Suppose we want the volume per atom of MgAl2GeC (P3m1) to be 14.439 Å³, within 0.040 Å³. At which pressure does this happen? We find out through calculations with r2SCAN, run in VASP. Only 0, 1.5, 3, 4.5 and 6 GPa are available as settings for the runs, and any answer must be chosen from among them.

To get started, we calculate at 0 GPa and obtain 15.321 Å³. Since the result so far is too high and since pressure lowers the volume per atom, the sensible next step is 1.5 GPa. Running it gives 15.066 Å³. The last two runs define a straight line that crosses the target at around 5.2 GPa. At 4.5 GPa, the closest setting to that, the result is 14.631 Å³. Using a straight line through the last two points, we estimate that the target lies at about 5.8 GPa. The run at 6 GPa, the nearest available setting, yields 14.429 Å³. This is close enough to 14.439 Å³ to count as a match, so no further runs are needed. In total we made four runs.

The following table sums up each run discussed so far, starting with the earliest.

\begin{tabular}{lr}
\hline
pressure (GPa) & volume per atom (Å³) \\
\hline
0 & 15.321 \\
1.5 & 15.066 \\
4.5 & 14.631 \\
6 & 14.429 \\
\hline
\end{tabular}